# A target Debye temperature among crystals of space group Imm2 that contain phosphorus

Among 13 crystals of space group Imm2 that contain phosphorus, the task is to find a crystal whose Debye temperature is 317.0 K to within 20.0 K. The Debye temperature is calculated with PET-OMat-S, in UPET 0.3.1, candidate by candidate.

Earlier calculations supply the mean nearest-neighbour distance for the candidates, tabulated here.

```json
[
  {"candidate": "Ga3Sb2P", "mean nearest-neighbour distance (Å)": 2.4939},
  {"candidate": "GaIn4P5", "mean nearest-neighbour distance (Å)": 2.5012},
  {"candidate": "TaVP2", "mean nearest-neighbour distance (Å)": 2.4436},
  {"candidate": "Ga3AsP2", "mean nearest-neighbour distance (Å)": 2.3986},
  {"candidate": "Al3SbAsP", "mean nearest-neighbour distance (Å)": 2.4889},
  {"candidate": "Ta2AsP", "mean nearest-neighbour distance (Å)": 2.5579},
  {"candidate": "GaIn2Sb2P", "mean nearest-neighbour distance (Å)": 2.5998},
  {"candidate": "Al2GaSbP2", "mean nearest-neighbour distance (Å)": 2.4533},
  {"candidate": "In3SbAsP", "mean nearest-neighbour distance (Å)": 2.6823},
  {"candidate": "Ga3SbAsP", "mean nearest-neighbour distance (Å)": 2.4953},
  {"candidate": "TaNbP2", "mean nearest-neighbour distance (Å)": 2.5410},
  {"candidate": "Al3P2N", "mean nearest-neighbour distance (Å)": 2.0792},
  {"candidate": "B3SbAsP", "mean nearest-neighbour distance (Å)": 2.0814}
]
```

For crystals of space group Imm2 that contain phosphorus, earlier data link a larger mean nearest-neighbour distance to a lower Debye temperature in most cases, and this steers the selection. First comes B3SbAsP. Its Debye temperature is 617.0 K. The last result is too high, so a crystal with a larger mean nearest-neighbour distance comes next: GaIn4P5, at 2.5012 Å. It gives 308.5 K. The result is close enough to the target, and the search among crystals stops here.